The question is which biaxial strain in the (001) plane brings the volume per atom of Si3Bi (Im-3m) to 20.86 Å³, within 0.06 Å³. Each run uses r2SCAN in VASP 6.6.1. Only the settings -1, 0, +1 and +2 % are available for runs.

Starting at +1 % gives 21.22 Å³. Because stretching a crystal usually gives it more volume, a value that is too high points to −1 %. That setting gives 20.50 Å³. The last two runs, joined by a straight line, point to about 0.0 %. 0 % is the closest available and gives 20.85 Å³. That meets the target of 20.86 Å³ within tolerance. The search stops here, after three runs.